# Finding the pressure that gives ZrTiTa2Si4 (Pmmm) a target lattice parameter b

The question is which pressure brings the lattice parameter b of ZrTiTa2Si4 (Pmmm) to 4.551 Å within 0.004 Å. I calculate this with PBEsol in Quantum ESPRESSO 7.5. Runs were possible only at 0, 1.5, 3, 4.5 and 6 GPa, so the answer is limited to these settings.

Starting at 0 GPa, I get 4.573 Å. The last result was too high. Since pressure usually shortens the lattice parameters, the target lies toward 3 GPa, and that run gave 4.527 Å. A linear estimate gives about 1.4 GPa. The nearest setting to that is 1.5 GPa, where the result is 4.550 Å. With this, the search is done. The result is within the tolerance, and it took three runs.